Searching crystals of space group P3m1 for a target mean nearest-neighbour distance

Using MS-PBEl in VASP 6.6.1, we work through 12 crystals of space group P3m1, one at a time, in search of a mean nearest-neighbour distance of 1.9911 Å within 0.0100 Å. The table below lists the known mean atomic mass of every candidate.

| candidate | mean atomic mass (u) |
|---|---|
| V3Al2WC2 | 52 |
| WMoN2 | 77 |
| NbAlN2 | 37 |
| TaWSi2C4 | 59 |
| TaNbSi2C4 | 47 |
| TiTaSi2C4 | 42 |
| V3Ga2WC2 | 63 |
| TiMoSiC3 | 35 |
| NbGaN2 | 48 |
| V3WSi2C2 | 52 |
| RuWN2 | 78 |
| NbVN2 | 43 |

Earlier results for crystals of space group P3m1 show that those with a higher mean atomic mass mostly have a larger mean nearest-neighbour distance. This guides the choice of candidates.

For the first candidate, TiMoSiC3, the calculation yields 1.9567 Å.

Since the result is too low, the next candidate has a higher mean atomic mass. We choose NbAlN2 (37 u) and obtain 1.9482 Å.

Contrary to the rule of thumb, NbAlN2 takes the result further from the target, which shows that the mean atomic mass is not all that counts. Since the result is too low, the next candidate has a higher mean atomic mass. We choose NbVN2 (43 u) and obtain 1.9107 Å.

The result for NbVN2 goes against the rule of thumb and away from the target, showing that the mean atomic mass does not settle the question alone. Since the result is too low, the next candidate has a higher mean atomic mass. We choose V3Al2WC2 (52 u) and obtain 2.2079 Å.

A straight line through the last two results crosses the target at a mean atomic mass near 45 u. We therefore calculate TaNbSi2C4, whose mean atomic mass of 47 u is closest, and get 1.9652 Å.

Drawing a straight line through the two latest results, we expect the target at a mean atomic mass of about 48 u. We take NbGaN2, at 48 u the closest left, and obtain 1.9907 Å.

This crystal meets the target of 1.9911 Å, and the search stops.